At which strain along [0001] under uniaxial stress does the uniaxial stress of AlGa3P4 (P3m1) reach 3.7 GPa, within 0.4 GPa? Calculations with rSCAN in GPAW answer this. Calculations are available only at -2, -1, +1 and +2 %.

Starting at −1 % gives −1.9 GPa. With the value too low and given that more stretching needs more tensile stress, the next run uses +1 %. It gives 1.8 GPa. By a straight line through the last two results, the target lies at about +2.0 %. Run at the nearest setting, +2 %: 3.6 GPa. The result is within the tolerance, so the search stops here, after three runs.

The runs are given below in the sequence in which they were performed.

| strain (%) | uniaxial stress (GPa) |
|---|---|
| −1 | −1.9 |
| 1 | 1.8 |
| 2 | 3.6 |